Calculations with PET-OMAD-S, performed with UPET 0.3.1, are used to establish at which pressure the volume per atom of Co3NiSi8 (R-3m) comes to 12.2 Å³ within 0.1 Å³. The settings open to calculation are restricted to 0, 5, 10 and 20 GPa.

The first run, at 0 GPa, gives 12.6 Å³. Because the current result is too high and pressure lowers the volume per atom, the search proceeds to 10 GPa. The value found there is 11.9 Å³. If the last two runs are joined by a straight line, the target is reached at about 5.7 GPa. The nearest setting that can be used is 5 GPa, where the value is 12.3 Å³. This is within the tolerance, and the search ends.

A summary of every run described so far is provided below, with the runs listed in the order in which they were made.

<table>
<tr><th>pressure (GPa)</th><th>volume per atom (Å³)</th></tr>
<tr><td>0</td><td>12.6</td></tr>
<tr><td>10</td><td>11.9</td></tr>
<tr><td>5</td><td>12.3</td></tr>
</table>